Setting the lattice parameter a of SrTi2GeO6 (P4/mmm) by varying the pressure

Which pressure gives SrTi2GeO6 (P4/mmm) a lattice parameter a of 3.850 Å, allowing 0.002 Å? The answer comes from calculations with PBEsol, run in Quantum ESPRESSO. Runs can only be done at 0, 2, 4 and 6 GPa. Nothing in between is available.

The search begins at 0 GPa, with a result of 3.863 Å. The value so far is too high. Since pressure usually shortens the lattice parameters, the next run moves to 4 GPa, which gives 3.838 Å. A straight line through the two latest runs crosses the target at about 2.1 GPa. The run at 2 GPa, nearest to this, gives 3.850 Å. That is close enough to the target of 3.850 Å, so the search stops here after three runs.